**Picking a crystal by its formation energy among crystals of space group P-4m2**

We search 11 crystals of space group P-4m2 for a formation energy of -2.552 eV/atom, within 0.100 eV/atom, calculating one candidate after another with rev-vdW-DF2 in VASP.

Earlier calculations give the volume per atom of each candidate. The table below lists them.

| candidate | volume per atom (Å³) |
|---|---|
| Fe3CoTe4 | 21.27 |
| Pb2TeO | 26.36 |
| FeCoSe2 | 17.91 |
| MgAg2F12 | 14.95 |
| MgCu2F12 | 13.16 |
| TiGeO4 | 9.93 |
| ZnGeSb2 | 24.94 |
| CrTl2Ni3Se4 | 20.49 |
| HfSnO4 | 11.40 |
| Pb2SO | 22.73 |
| ZrGeO4 | 10.78 |

Earlier results for crystals of space group P-4m2 show that those with a larger volume per atom mostly have a higher formation energy. We use this to choose the next candidate. For MgCu2F12, the first candidate, the formation energy is -1.322 eV/atom. Since that is too high, we choose ZrGeO4, with a smaller volume per atom of 10.78 Å³, and obtain -2.502 eV/atom. The search stops with this crystal, since it is the one we were looking for.